Calculations with PBE in the unnamed code were performed for one candidate at a time, to identify which of 11 crystals of space group P6_3/mmc has a maximum zone-centre phonon frequency without LO shift of 491.51 cm⁻¹ within 10.00 cm⁻¹. Values of the volume per atom from earlier calculations are collected below for all candidates.

```
candidate  volume per atom (Å³)
GaAgO2                   12.480
TaPbS2                   22.311
InCuSe2                  27.578
Hf3Ge2                   22.618
NiAgO2                   11.701
MgS2                     20.964
LiTaS2                   18.831
RbNiCl3                  26.176
TiMo2N3                   9.934
LiCuS                    15.159
Li2AuP                   15.548
```

Within crystals of space group P6_3/mmc, earlier results link a larger volume per atom to a lower maximum zone-centre phonon frequency without LO shift in most cases. The candidates were chosen on this basis.

1. For LiTaS2, the first candidate, the calculated maximum zone-centre phonon frequency without LO shift is 609.56 cm⁻¹.
2. This is above the target, so a crystal with a larger volume per atom was chosen next: Hf3Ge2, whose volume per atom is 22.618 Å³. It gives 237.33 cm⁻¹.
3. A straight line through the last two results puts the target at a volume per atom of about 20.032 Å³. Of the remaining candidates, MgS2 (20.964 Å³) comes nearest and gives 492.61 cm⁻¹.

With this result within the tolerance, the search is complete. It required three runs.